Selection of a crystal by lattice parameter c from crystals of space group Ccce

Which of 11 crystals of space group Ccce has a lattice parameter c of 5.623 Å, within 0.040 Å? We calculated the lattice parameter c with PBEsol in GPAW 26.7.0, one candidate at a time.

The candidates and their previously known mean atomic mass are as follows.

| candidate | mean atomic mass (u) |
|---|---|
| In4Cu | 104.57 |
| ZnGa4 | 68.85 |
| CuSn4 | 107.68 |
| Al4Cu | 34.29 |
| In4Au | 131.25 |
| Ga4Ag | 77.35 |
| PtPb4 | 204.78 |
| Al4Co | 33.37 |
| Ga4Pt | 94.79 |
| PtSn4 | 133.98 |
| Ga4Au | 95.17 |

For crystals of space group Ccce, earlier results indicate that the lattice parameter c is mostly larger where the mean atomic mass is higher. The search made use of this relation. For In4Au, the first candidate, the calculation yields 6.359 Å. To lower the result, we selected a crystal with a lower mean atomic mass: ZnGa4, at 68.85 u. Its calculation yields 5.526 Å. Linear estimation from the two most recent results points to a mean atomic mass of about 76.12 u. Among the remaining crystals, Ga4Ag, with 77.35 u, is closest and gave 5.609 Å. As this value matches the target within the tolerance, the search ends with this crystal, after three runs in total.